## Search over pressure for the wanted lattice parameter c of Zr3Ti5Si8 (Pmm2)

For Zr3Ti5Si8 (Pmm2), we are looking for the pressure that gives a lattice parameter c of 9.0937 Å within 0.0200 Å. Each run is a PBE calculation in Quantum ESPRESSO. Runs are only possible at 0, 2, 4 and 6 GPa.

The first run, at 0 GPa, gives 9.1883 Å. Our current value is too high, and pressure usually shortens the lattice parameters. That tells us which side to search, so the next setting was 2 GPa, giving 9.0869 Å. That result falls inside the tolerance, which completes the search. By interpolation between the runs, exactly 9.0937 Å lies at about 1.87 GPa.